## Searching among crystals of three elements for a prescribed refractive index

Calculations with VASP, using LDA, are performed candidate by candidate in order to find which of 10 crystals of three elements has a refractive index of 1.5, within 0.1. The table below lists the band gap of each candidate, taken from calculations carried out previously.

```
candidate	band gap (eV)
Si7GeC8 (P3m1)	1.483
ScAlO3 (R-3c)	3.973
HfSiO4 (Cmmm)	1.761
LaLuO3 (P3m1)	4.109
ZrHfO4 (P-4m2)	4.154
Ca2ZnO3 (P-3m1)	3.350
Th2TeN2 (I4/mmm)	1.456
YAlO3 (R-3c)	5.060
BaZrO3 (cubic perovskite)	3.116
AlPO4 (P3_121)	5.734
```

Among crystals of three elements, a larger band gap has generally gone together with a lower refractive index in earlier results. The search makes use of this.

We begin with Ca2ZnO3, which gives 2.1.

The value lies above the target, and AlPO4, whose band gap of 5.734 eV is larger, is tried next. The result is 1.6.

This crystal therefore meets the requirement, and the search is complete.